For Zr2HfCN2 (P3m1), the strain along [0001] under uniaxial stress was sought at which the mean nearest-neighbour distance equalled 2.2730 Å to within 0.0007 Å. The mean nearest-neighbour distance was calculated with PET-OMAD-S using UPET 0.3.1. Runs were possible only at the following settings: -2.4, -1.2, 0, +1.2 and +2.4 %.

The first run, at 0 %, gave 2.2694 Å. The current value was too low, and because stretching a crystal usually moves its atoms apart, the search turned to the side this implied. At +2.4 % the result was 2.2767 Å. Drawing a straight line through the two most recent results gave an estimate of about +1.2 %. At +1.2 %, the nearest setting available, the value was 2.2730 Å. As this was within the tolerance, the search stopped at that point.